Goal: a density of 6.29 g/cm³ ± 0.06 g/cm³ among 9 crystals of three elements. Candidates are calculated one by one (PET-MAD-S 1.6+D3(BJ), UPET 0.3.1).

Candidates with their known mean atomic mass:

```
candidate,mean atomic mass (u)
Ca3WO6 (R-3),40.01
Cd3HgS4 (Pm),83.26
BaSiN2 (R3m),48.36
Sb2Te2S (P3m1),106.16
ScInS2 (R-3m),55.97
SrZrO3 (cubic perovskite),45.37
ZrGeTe4 (Cmc2_1),112.38
NaBiS2 (Pmmn),74.02
Cu5Ag3O4 (Cm),58.78
```

Guide: for crystals of three elements, earlier results show a higher density mostly where the mean atomic mass is higher.

Start with Ca3WO6: 4.85 g/cm³. The result is too low. Cd3HgS4, with the higher mean atomic mass of 83.26 u, follows and gives 5.49 g/cm³. Below the target, so a higher mean atomic mass is needed: ZrGeTe4, at 112.38 u, gives 6.32 g/cm³. The result meets 6.29 g/cm³ within the tolerance, and this crystal is the one looked for.